### Adjusting share of Rb replaced by Cs to reach a chosen transverse speed of sound in RbBr (rock salt)

Aim: find the share of Rb replaced by Cs at which the transverse speed of sound of RbBr (rock salt) reaches 1.30 km/s, within 0.01 km/s. Calculations with PET-OMAD-S in UPET answer this. Runs are possible only at 0, 25, 50, 75 and 100 %.

The search starts at 75 %. The result is 1.26 km/s.

The result lies below the target. A second run at 50 % is needed to find the direction. It gives 1.30 km/s.

This matches 1.30 km/s within the tolerance. The search stops after two runs.